This section seeks the strain along [010] under uniaxial stress that brings the volume per atom of Ti2NClF2 (Pmmm) to 13.010 Å³, within 0.010 Å³. The calculations are done with PET-OMAD-S in UPET. Within this work, runs are possible at -3, -2, -1 and 0 % and at no other settings.

Starting at 0 %, the calculation gives 13.201 Å³. It is known that stretching a crystal usually gives it more volume. With the present value too high, the next run therefore uses -1 %, which yields 13.106 Å³.

The last two runs, joined by a straight line, place the target at about -2.0 %. At -2 %, the nearest setting to that, the result is 13.008 Å³. With this value inside the tolerance, the search is complete after three runs.